Using PBEsol in the unnamed plane-wave code, I compute the density of states near the Fermi level of one candidate after another among 9 crystals of space group P-31m that contain nitrogen until one is at 0.99 states/eV per atom to within 0.02 states/eV per atom.

Here is the volume per atom of each candidate, as known from earlier work:

```
candidate,volume per atom (Å³)
Nb6CN2,13.4
W2N,12.1
Ti6NO2,11.8
Cr2N,9.3
Nb2N,13.2
Ta2N,13.1
Ti2N,11.9
V6CN2,10.3
Ta6CN2,13.3
```

For crystals of space group P-31m that contain nitrogen, earlier results suggest that when the volume per atom is larger, the density of states near the Fermi level is mostly lower. That guides my next pick.

1. Starting with Nb6CN2, I get a density of states near the Fermi level of 0.36 states/eV per atom.
2. The result is below the target, so I picked Cr2N, with a smaller volume per atom of 9.3 Å³. Result: 1.00 states/eV per atom.

Close enough to 0.99 states/eV per atom. This is the one.